I want to know at what biaxial strain in the (100) plane the in-plane stress of Ti3NbO8 (C2/m) comes to 6.851 GPa, within 0.700 GPa, and I determine this from PET-MAD-S 1.6 calculations run in UPET 0.3.1. Runs are available only at -2.4, -1.2, +1.2 and +2.4 %.

The first run, at +1.2 %, gives 3.178 GPa. It is known that more stretching needs more tensile stress. The value I have is too low, so I stepped to +2.4 % on the appropriate side and obtained 6.641 GPa. The result is within tolerance of the target, so no further runs are needed. Total: two runs.